Choosing among crystals that contain gallium by their transverse speeds of sound

Problem: find a crystal among 16 crystals that contain gallium with a transverse speed of sound of 1.810 km/s, within 0.090 km/s. Method: calculate the transverse speed of sound with PET-OMat-S+D3(BJ) in UPET 0.3.1, candidate by candidate.

Earlier calculations give the mean nearest-neighbour distance of each candidate, as listed in the table below.

| candidate | structure | mean nearest-neighbour distance (Å) |
|---|---|---|
| GaP | zinc blende | 2.358 |
| AlGa2InS6 | R3 | 2.399 |
| GaIn5As5P | P3m1 | 2.576 |
| Al5Ga3Sb8 | Cm | 2.659 |
| AlGa9In2N12 | P31m | 1.955 |
| AlGaIn2S6 | R3 | 2.418 |
| LaSc5GaN7 | Cm | 2.153 |
| Al5Ga3Sb3As5 | Cm | 2.502 |
| Ga2Te5 | I4/m | 2.716 |
| Al3GaIn2Sb6 | C2 | 2.688 |
| GaInN2 | P3m1 | 2.004 |
| GaInCu2O4 | R-3m | 1.910 |
| Ga2Te2Se | Cc | 2.490 |
| Ga4In3As7 | R3m | 2.499 |
| AlGaIn2Sb3As | Amm2 | 2.624 |
| AlGa7As6P2 | R3 | 2.400 |

For crystals that contain gallium, earlier results show that mean nearest-neighbour distance and transverse speed of sound mostly move in opposite directions: a larger mean nearest-neighbour distance usually means a lower transverse speed of sound. The choice follows from this. The search starts with AlGaIn2Sb3As, which gives 2.128 km/s. The value exceeds the target, which points to a crystal with a larger mean nearest-neighbour distance. Ga2Te5 has 2.716 Å, and its calculation gives 1.798 km/s. Its value matches the target of 1.810 km/s within the tolerance, and the search stops after two runs.